Which of 12 crystals of four elements has an effective electron mass of 0.55 mₑ, within 0.02 mₑ? The effective electron mass is calculated with PBE+D3 in Quantum ESPRESSO 7.5, one candidate at a time. The crystal structures were relaxed beforehand with PBE. The following values of band gap for the candidates come from earlier calculations.

\begin{tabular}{lr}
\hline
candidate & band gap (eV) \\
\hline
InGaZnO4 (R3m) & 1.14 \\
GaInCdSe4 (I-4) & 1.10 \\
Na7AgB4O10 (P1) & 2.69 \\
Cs2CdHgF6 (Fm-3m) & 1.68 \\
Si2Ge3PbN8 (Pm) & 1.18 \\
CsSbH2O4 (P2\_1) & 2.79 \\
Zn4HgTeSe4 (Imm2) & 0.35 \\
LiSiNO (Pca2\_1) & 5.32 \\
ZnBeCd2Se4 (Pm) & 0.93 \\
Li7AgAuN3 (R3m) & 0.39 \\
Cs6IClO2 (P-6m2) & 1.66 \\
KNa7B4O10 (P1) & 3.67 \\
\hline
\end{tabular}

For crystals of four elements, earlier results show that the effective electron mass is mostly larger when the band gap is larger, so the next candidate is chosen with that in mind.

The search starts with Si2Ge3PbN8, which gives 0.33 mₑ. That lies below the target. Choosing a larger band gap leads to CsSbH2O4, at 2.79 eV, which gives 0.63 mₑ. A straight line through the last two results puts the target at a band gap of about 2.36 eV. Of those left, Na7AgB4O10 comes nearest (2.69 eV), and it gives 0.56 mₑ. Its result matches the target of 0.55 mₑ within the tolerance, and the search stops after three runs.